Finding a crystal with a target formation energy among crystals that contain titanium

The task is to find a formation energy of -3.188 eV/atom, within 0.060 eV/atom, among 12 crystals that contain titanium. Candidates are calculated one at a time using PBEsol in GPAW.

Earlier calculations give the volume per atom of each candidate:

```
candidate       structure  volume per atom (Å³)
TiCoNiIr             Pmmm                12.243
TiRuPb2O6          P4/mmm                12.020
Hf3Ti3Al2Ni          Amm2                17.507
Ti2CoPt            P4/mmm                14.044
Ti3VSi3Ge              Pm                14.422
TiNiSi2            Pmn2_1                12.741
LaYTi2O6           P4/mmm                11.660
TiVGe2               Pmmm                14.766
TiVSi        half-Heusler                17.441
TiCoRuSi6            I4mm                14.443
TiAlCoIr             Pmmm                13.220
TiSiGe               F222                14.676
```

The choice is guided by earlier results for crystals that contain titanium: where the volume per atom is larger, the formation energy is mostly higher as well.

1. The first result, for TiCoRuSi6, is -0.414 eV/atom.
2. To bring the value down, the next candidate has a smaller volume per atom. This is LaYTi2O6 at 11.660 Å³, giving -3.171 eV/atom.

The result is close enough to -3.188 eV/atom, and this crystal completes the search.